Question: which shear strain between [0001] and [1-100] gives TiCo4Mo (P-6m2) a mean nearest-neighbour distance of 2.433 Å, to within 0.001 Å? Runs with VASP at the PBE level settle it. No setting other than 0, +1.2, +2.4 and +3.6 % can be run.

The first run, at 0 %, gives 2.440 Å. Since the first run was already at an end of the range and came out too high, all remaining settings lie on one side. +2.4 % is next and gives 2.433 Å. The target, 2.433 Å, is met within tolerance, and the search ends.